# Which of the crystals of space group R-3m that contain oxygen has the wanted maximum lasting d-shell moment?

The task is to find which of 10 crystals of space group R-3m that contain oxygen has a maximum lasting d-shell moment of 1.48 μB, within 0.10 μB. For this, the maximum lasting d-shell moment of one candidate after another is calculated with PBEsol+DMFT, using w2dynamics 1.1.5 on the bands of Quantum ESPRESSO 7.5. The crystal structures used here had been relaxed beforehand with a different method, r2SCAN. The DMFT results are for the paramagnetic state at 600 K.

Before the search is started, the known values of maximum instantaneous d-shell moment for the candidates are listed, taken from earlier calculations.

| candidate | max. instantaneous moment of a d shell (μB) |
|---|---|
| Mn4C3O | 3.2 |
| MnPtO2 | 4.0 |
| PdRuO2 | 1.5 |
| Ba2HfNbO6 | 1.5 |
| Mg2Ti3GaO8 | 1.3 |
| AlCuO2 | 0.4 |
| CaPd4O8 | 1.7 |
| CoNiO2 | 1.1 |
| BaNi4O8 | 1.8 |
| BaPd4O8 | 1.6 |

The choice of candidates can be guided by earlier results for crystals of space group R-3m that contain oxygen. In those, the maximum lasting d-shell moment was mostly larger when the maximum instantaneous d-shell moment was larger.

A value of 2.90 μB is obtained for Mn4C3O, the first candidate. A smaller maximum instantaneous d-shell moment should bring the value down, so CaPd4O8 is chosen, with 1.7 μB. Its result is 1.59 μB. If a straight line is drawn through the last two results, the target is expected at a maximum instantaneous d-shell moment of about 1.6 μB. The closest candidate left is BaPd4O8 (1.6 μB), for which 1.43 μB is obtained. The crystal that was sought has thus been found.